The aim here is to find, among 8 crystals that contain oxygen, one with an effective electron mass of 0.35 mₑ to within 0.01 mₑ. Each candidate gets its own r2SCAN+D4 calculation in VASP, one after the other. Before these calculations, we relaxed all structures with HSE06. We already have the band gap for all candidates from earlier work, as follows.

| candidate | structure | band gap (eV) |
|---|---|---|
| InAgO2 | R-3m | 0.720 |
| Sr4Cu4Se2SOF4 | I4mm | 1.081 |
| GaInAg2O4 | P2/m | 0.777 |
| CaZnO2 | R-3m | 2.710 |
| GaAgO2 | R-3m | 1.077 |
| GaInAg2O4 | P2/c | 0.834 |
| In2O3 | R-3c | 1.825 |
| SrZnO2 | R-3m | 2.720 |

In earlier results for crystals that contain oxygen, those with a larger band gap have tended to show a larger effective electron mass, and we use that to choose the next candidate. First up is GaInAg2O4 (P2/m), with an effective electron mass of 0.32 mₑ. Too low. Going to a larger band gap, we tried GaAgO2 (1.077 eV) and got 0.35 mₑ. This is the one we were looking for, found after two runs.